**Search among crystals that contain sulfur by band gap**

Which of 9 crystals that contain sulfur has a band gap of 0.82 eV, within 0.05 eV, is determined by calculating the band gap for one candidate at a time with RPBE+D3 in VASP 6.6.1. The calculations were performed on structures relaxed in advance with PBE+D3(BJ). For every candidate, the mean atomic mass is available in advance, as listed here.

```
candidate   structure  mean atomic mass (u)
Sn2TeSeS2        P3m1                    85
Al6TeSe2S3         Cm                    45
SnSeS            P3m1                    77
In6TeSe2S3         Cm                    89
Sn2Se3S         P-3m1                    84
Si2Se3S            Cm                    54
Si2SeS3            Cm                    39
Ga6TeSe2S3         Cm                    67
SnSeS            C2/m                    77
```

The choice is guided by earlier results for crystals that contain sulfur, in which a higher mean atomic mass mostly came with a smaller band gap.

The search starts with In6TeSe2S3, which gives 0.52 eV. As the last value lies below the target, Sn2Se3S, with a lower mean atomic mass of 84 u, follows. It yields 0.60 eV. By linear estimate, the target corresponds to a mean atomic mass of about 70 u. The next candidate is therefore Ga6TeSe2S3, whose mean atomic mass is 67 u. It gives 1.09 eV. With the result too high, SnSeS (P3m1) is calculated next, as its mean atomic mass of 77 u is higher. The value obtained is 0.83 eV. The target of 0.82 eV is met, so this is the crystal that was looked for.